# Finding the biaxial strain in the (010) plane at which Na2CO3 (C2/m) reaches a target minimum direct gap

Calculations with TPSS in Quantum ESPRESSO are used to determine the biaxial strain in the (010) plane at which the minimum direct gap of Na2CO3 (C2/m) equals 4.700 eV, within a tolerance of 0.010 eV. All structures were first relaxed with r2SCAN, and the calculations were then performed on them. Each run must use one of the following settings: -1, 0, +1 and +2 %.

At +2 %, the calculation yields 4.528 eV. An extreme setting was tried first. Its result falls short of the target, which leaves settings on one side only. Next: 0 %, with 4.700 eV. The result falls within the tolerance, and the search stops after two runs.